We look among 17 crystals that contain aluminium for a mean nearest-neighbour distance of 1.9273 Å, within 0.0300 Å. The mean nearest-neighbour distance is computed for a single candidate at a time, using PBEsol in VASP.

One property is known from the start: the mean atomic mass. The table lists it for every candidate.

| candidate | structure | mean atomic mass (u) |
|---|---|---|
| YSc4AlInN7 | Cm | 36.3 |
| ZrAlCd2 | Heusler | 85.8 |
| EuAl9PdRh | P-6m2 | 50.3 |
| Al3Ga2In2P7 | I-4m2 | 47.6 |
| AlGaRu | Fdd2 | 65.9 |
| Al8AsP7 | P3m1 | 31.7 |
| Ti2MnAl2FeCu2 | P-4m2 | 48.4 |
| Al4NiIr2Ru | Cmmm | 81.5 |
| AlCdSbSe | R3m | 85.0 |
| Al6CoPtRh4 | P4/mmm | 69.0 |
| AlInBN3 | Cm | 32.4 |
| AlPd | P2_13 | 66.7 |
| TiAl2Mo | Pmmm | 49.4 |
| YScAlN3 | P3m1 | 33.8 |
| ScAl2InO6 | I-42m | 31.0 |
| Lu2AlGaB8 | Amm2 | 44.4 |
| Al2Ni | C2/m | 37.6 |

Among crystals that contain aluminium, a higher mean atomic mass mostly goes with a larger mean nearest-neighbour distance, according to earlier results. The search uses this to pick the next candidate.

Al8AsP7 comes first. It gives 2.3721 Å. Too high. ScAl2InO6 has a lower mean atomic mass, namely 31.0 u, so it comes next. It gives 1.9254 Å. This crystal is the one that was sought, and the search stops.